# Screening crystals that contain lithium by their longitudinal speed of sound

Out of 14 crystals that contain lithium, we look for a crystal whose longitudinal speed of sound comes to 5.532 km/s, allowing 0.300 km/s. Its longitudinal speed of sound is computed candidate by candidate with PET-OMAD-S in UPET.

Below, the candidates are listed together with their mean atomic mass, which is already known.

\begin{tabular}{lr}
\hline
candidate & mean atomic mass (u) \\
\hline
LiMoSe2 (R-3m) & 65 \\
Na2LiY3S6 (C2/m) & 43 \\
LiAlW2O8 (P2) & 44 \\
LiSc2Rh (Heusler) & 50 \\
LiMgN (half-Heusler) & 15 \\
Li2Te (antifluorite) & 47 \\
Li2Cd4AuPt (R3m) & 107 \\
K4Li4SeS3 (I4mm) & 30 \\
Li6H5F (C2/m) & 5 \\
SrLiP (P6\_3/mmc) & 42 \\
Rb3LiI4 (Pm-3m) & 96 \\
NaLiN2O6 (R-3) & 15 \\
LiAlPI (R3m) & 48 \\
LiGaSeS (Cm) & 47 \\
\hline
\end{tabular}

The choice of candidates is guided by what earlier results show for crystals that contain lithium, namely that those with a higher mean atomic mass mostly have a lower longitudinal speed of sound.

We start with Rb3LiI4, for which the calculation gives 2.337 km/s. Being below the target, the result points toward a lower mean atomic mass, so we calculate LiSc2Rh (50 u) and find 5.042 km/s. A straight line through the last two results puts the target at a mean atomic mass of about 42 u. Of the candidates left, SrLiP comes nearest, at 42 u, and it gives 5.328 km/s. Because this result meets the target of 5.532 km/s within the tolerance, this crystal is the one the search was after.